### Finding the pressure that sets the Fermi velocity of CoCuAg2 (Pmm2)

The goal is a Fermi velocity of 2.85 ×10⁵ m/s for CoCuAg2 (Pmm2), within 0.01 ×10⁵ m/s. We vary the pressure and calculate with PBEsol in VASP. Calculations are available only at 0, 3, 6, 9 and 12 GPa.

The search begins at 0 GPa, with a result of 2.71 ×10⁵ m/s.

The search began at an end of the available settings. That result falls short of the target. The next candidate is 3 GPa, on the only side left. It yields 2.75 ×10⁵ m/s.

The value moved the right way but not far enough. Going on to 6 GPa gives 2.78 ×10⁵ m/s.

A straight line through the last two runs reaches the target at about 13.0 GPa. The nearest available setting is 12 GPa. It gives 2.85 ×10⁵ m/s.

This value is close enough to 2.85 ×10⁵ m/s. The search is complete after four runs.